We look among 10 crystals that contain indium for one with a minimum direct gap of 1.69 eV, within 0.09 eV. Each candidate is calculated separately with LAK in VASP 6.6.1. We did not relax the structures again, since they had already been relaxed with PBE. The following table gives the known mean atomic mass of each candidate.

| candidate | mean atomic mass (u) |
|---|---|
| ScIn3O6 (R3) | 48.54 |
| AlIn2N3 (P-3m1) | 49.77 |
| LiInTeSe (P3m1) | 82.08 |
| In2Te3 (Imm2) | 122.49 |
| BaIn2SbP (P6_3mc) | 103.94 |
| AlInO3 (R3c) | 37.96 |
| AlGaIn3As5 (Cm) | 81.58 |
| MgZnIn4O8 (F-43m) | 48.35 |
| Sc2InN3 (I4/mmm) | 41.13 |
| AlInAs2 (R3m) | 72.91 |

What we know from crystals that contain indium is that a higher mean atomic mass tends to come with a smaller minimum direct gap. The choice of candidates follows from this.

Starting with BaIn2SbP, we find a minimum direct gap of 0.49 eV. As the value falls short of the target, the next candidate is chosen with a lower mean atomic mass. This is AlInAs2 (72.91 u), which yields 1.28 eV. Drawing a straight line through the last two results, we expect the target at a mean atomic mass of roughly 56.81 u. We take AlIn2N3 (49.77 u) and obtain 1.75 eV. So this is the crystal we were looking for.